A search among crystals that contain sulfur for a prescribed shear modulus

Sequential r2SCAN+rVV10 calculations in VASP 6.6.1 are used to identify, among 12 crystals that contain sulfur, a crystal with a shear modulus of 71 GPa within 1 GPa. For each candidate, the volume per atom is available from earlier calculations and is given in the table below.

| candidate | volume per atom (Å³) |
|---|---|
| MoSeS (P-3m1) | 19.4 |
| TiS2 (P6_3mc) | 19.6 |
| CdHgSeS (Pmm2) | 27.1 |
| Al4Se3S (P3m1) | 24.2 |
| SnS (NiAs type) | 24.4 |
| SnS2 (I-42d) | 26.9 |
| HgS (P3_221) | 24.0 |
| ScS (NiAs type) | 17.9 |
| Hf2Se3S (P3m1) | 24.4 |
| GeS (Pnma) | 21.2 |
| GeSeS (P3m1) | 21.4 |
| SnS (Pnma) | 24.7 |

For crystals that contain sulfur, a lower shear modulus is mostly found together with a larger volume per atom, according to earlier results. Candidates are chosen accordingly.

1. The first calculation, for MoSeS, yields 30 GPa.
2. The result is too low. Next is a crystal with a smaller volume per atom: ScS, with 17.9 Å³. It gives 71 GPa.

The crystal therefore matches the target of 71 GPa within tolerance, after two runs.